Task: find the biaxial strain in the (0001) plane at which AlGaO3 (R32) has a birefringence of -0.026 (tolerance 0.001). Method: PBEsol, in VASP. The admissible settings are 0, +0.5, +1 and +1.5 %, and no others.

Starting at +1.5 %: -0.042.

The starting setting was at one end of the range, and it fell short. Hence only settings on the opposite side are left, and +0.5 % is tried next, giving -0.031.

By a straight line through the last two points, the target lies at about +0.05 %. Next run at 0 %, the nearest possible setting, gives -0.026.

The result lies within the tolerance around the target -0.026. The search stops after three runs.